# Finding the share of Sb replaced by As at which AlGaIn2Sb4 (Cm) reaches a target lattice parameter a

We determine at what share of Sb replaced by As the lattice parameter a of AlGaIn2Sb4 (Cm) comes to 14.9009 Å within a tolerance of 0.0500 Å. The calculations are carried out with PBEsol in VASP. The setup permits computations at 0, 25, 50, 75 and 100 %, and no further settings are included in the series.

Starting at 50 %, we obtain 14.3167 Å. The result lies below the target. One run alone does not reveal the direction in which to move, so we try 0 % next and obtain 14.8705 Å. That is close enough to the target, so the search stops at this point, having taken two runs.